# Finding the pressure at which B2PN (P-3m1) reaches a target volume per atom

We sought the pressure at which the volume per atom of B2PN (P-3m1) reaches 10.49 Å³, within 0.03 Å³, using r2SCAN+rVV10 calculations in the unnamed code. Runs can be carried out only at 0, 1, 2 and 3 GPa, with no intermediate settings.

A first calculation at 0 GPa gives a value of 10.72 Å³. So far the value is too high. It is known that pressure lowers the volume per atom, and the search therefore continues with 2 GPa, for which we obtain 10.30 Å³. A straight line through the last two runs reaches the target at about 1.1 GPa. The nearest available setting is 1 GPa, which gives 10.49 Å³. The result lies close enough to 10.49 Å³ to fall within the tolerance, and no further runs are needed.

The following table gathers the complete set of runs from the preceding discussion, ordered as they were made.

```
pressure (GPa),volume per atom (Å³)
0,10.72
2,10.30
1,10.49
```